At which strain along [010] under uniaxial stress does the transverse strain of Al2B4Sb2As3P (Cm) reach 0.50 %, within 0.05 %? r2SCAN calculations in the unnamed code answer this. No setting other than -3, -1.5, +1.5 and +3 % can be run.

The first run, at +1.5 %, gives -0.26 %. The current value is too low, and a crystal that is stretched in one direction usually shrinks across it. This points to -1.5 % as the next setting. It gives 0.25 %. By a linear estimate the target lies at about -3.0 %. The run at -3 %, the nearest setting, gives 0.50 %. The value falls within the tolerance, and no further runs are needed.